Finding the strain along [0001] under uniaxial stress that gives Cd3SeS2 (P3m1) its wanted band gap

Calculations with PBE in PySCF tell us at which strain along [0001] under uniaxial stress the band gap of Cd3SeS2 (P3m1) equals 0.62 eV within 0.01 eV. PBEsol provides the relaxed crystal structures that these calculations start from. Only the settings -1, 0, +1 and +2 % are available for a run, and the search stays within them.

Starting at 0 %, we find 0.66 eV. Too high, and with only one run we cannot yet choose a direction. At −1 %, the second run yields 0.70 eV. A straight line through the last two runs reaches the target at about +1.0 %. The nearest available setting is +1 %, and it gives 0.62 eV. The search ends here, since the result matches 0.62 eV within the tolerance.